### Which of the crystals that contain gallium has the wanted band gap

Which of these 14 crystals that contain gallium reaches a band gap of 0.422 eV within 0.100 eV? Running them in turn with r2SCAN in the unnamed code. Geometry came from an earlier relaxation with PBEsol, not with the method used here. Each candidate's mean atomic mass is already available. Here it is.

```
candidate           mean atomic mass (u)
Ga3In2As5 (I-4m2)                     81
CaZnGaPt (R3m)                        93
MnGaCu2Te4 (I-4)                      95
Rb4VGaF12 (P-3m1)                     38
Sc4GaInN6 (Pm)                        37
AgGaS2 (I-42d)                        60
Sc2Ga2SbN5 (I-4m2)                    42
K2Ga3In3 (R3m)                        79
Al3Ga2InAs6 (Cm)                      65
GdAl2GaO6 (Cm)                        38
AlGaIn2As4 (Cm)                       78
AlGa5As3P3 (Cm)                       58
LuGaO3 (C2/m)                         59
Al2Ga4AsP5 (Pmm2)                     47
```

Earlier results on crystals that contain gallium: as the mean atomic mass rises, the band gap mostly falls. A higher mean atomic mass usually means a smaller band gap. This guides which candidate to try.

First candidate: Al2Ga4AsP5. Band gap: 1.747 eV. Too high. Next comes Al3Ga2InAs6, whose mean atomic mass is higher at 65 u. Its result is 1.365 eV. The value is too high. With a higher mean atomic mass of 81 u, Ga3In2As5 is next and gives 0.452 eV. The crystal we looked for is found. The search ends.